The task is to find the strain along [010] under uniaxial stress at which the volume per atom of Ge2N2O (Imm2) reaches 13.48 Å³, within 0.02 Å³. We answer it with PBEsol+D3(BJ) calculations in VASP 6.6.1. Calculations are available only at -3, -1.5, 0, +1.5 and +3 %, so the answer has to be chosen from among these settings.

We begin at 0 % and obtain 13.75 Å³. We know that stretching a crystal usually gives it more volume. With the value so far too high, this tells us to continue with −1.5 %, and that run yields 13.62 Å³.

Taking the last two runs as points on a straight line puts the target at roughly −3.1 %. Running at −3 %, as near to that as the settings allow, gives 13.49 Å³. The result agrees with 13.48 Å³ to within the tolerance, and no further runs are needed.